### Finding a match in minimum direct gap among crystals of space group I4/mmm

The goal is to find, among 10 crystals of space group I4/mmm, a crystal whose minimum direct gap is 3.31 eV to within 0.20 eV. The minimum direct gap was computed with PBE in CP2K 2026.2, candidate by candidate. The crystal structures were relaxed beforehand with a different method, r2SCAN.

The table lists the mean atomic mass of each candidate, which was known beforehand:

| candidate | mean atomic mass (u) |
|---|---|
| Ag4WO4 | 75.48 |
| BaCu2S2 | 65.71 |
| K3ScCl4F2 | 34.20 |
| BaCu2Se2 | 84.47 |
| Li3ScCl4F2 | 24.56 |
| SiO2 | 20.03 |
| Na3ScCl4F2 | 29.37 |
| Ba3Zr2O7 | 58.87 |
| ZrHf2O6 | 60.47 |
| MgC2 | 16.11 |

Looking at earlier results for crystals of space group I4/mmm, those with a higher mean atomic mass tend to have a smaller minimum direct gap. I used that to pick candidates.

Starting with MgC2, the calculated minimum direct gap is 3.62 eV. That's above the target. Next is Li3ScCl4F2, whose mean atomic mass is higher at 24.56 u, and it gives 4.28 eV. Li3ScCl4F2 went in the opposite direction to what the mean atomic mass suggested, so the mean atomic mass is only a rough guide. Since the result is above the target, I picked a crystal with a higher mean atomic mass, K3ScCl4F2 with 34.20 u, and got 4.28 eV. Too high. Moving to a higher mean atomic mass, the next candidate is Ba3Zr2O7 (58.87 u), which gives 3.34 eV. This crystal fits 3.31 eV, which means the search is over after four runs.